Locating a target elastic constant C11 among crystals that contain indium

Which of 14 crystals that contain indium has an elastic constant C11 of 173.92 GPa, within 8.00 GPa? We answer this by calculating candidates one by one with SevenNet-0+D3(BJ) in SevenNet 0.13.0.

We begin from the formation energy of each candidate, known from earlier calculations and shown in the table below.

| candidate | formation energy (eV/atom) |
|---|---|
| MgZnIn4O8 (F-43m) | −1.79 |
| AlInCu2O4 (P-3m1) | −1.55 |
| InAsO4 (P3_121) | −1.39 |
| In2HgS4 (I-4) | −0.53 |
| Ga2InBiO6 (P-3m1) | −1.68 |
| AlGa3In2P6 (P3m1) | −0.33 |
| In3BiO6 (R3) | −1.57 |
| AlGaIn2S6 (P-6m2) | −0.75 |
| Al2GaInO6 (P-6m2) | −2.11 |
| ScIn3O6 (P-3m1) | −2.07 |
| GaInS2 (R3m) | −0.64 |
| In2Sb2Te5Se (R3m) | −0.26 |
| AlGaIn2O6 (P-6m2) | −2.11 |
| GaInAs2 (R3m) | −0.22 |

Earlier results help here. Among crystals that contain indium, those whose formation energy is higher mostly have an elastic constant C11 that is lower, and this guides the choice.

Starting with Ga2InBiO6, we obtain 206.76 GPa.

This is too high, so we turn to a crystal with a higher formation energy: InAsO4, with −1.39 eV/atom. It gives 28.67 GPa.

A straight line through the last two results puts the target at a formation energy of about −1.63 eV/atom. Of the remaining candidates, In3BiO6 comes nearest with −1.57 eV/atom, and it gives 232.43 GPa.

Joining the two most recent results by a straight line, the target should lie at a formation energy of roughly −1.52 eV/atom. We therefore try AlInCu2O4 (−1.55 eV/atom) and obtain 173.00 GPa.

The result agrees with 173.92 GPa within the tolerance, so this is the crystal that was sought.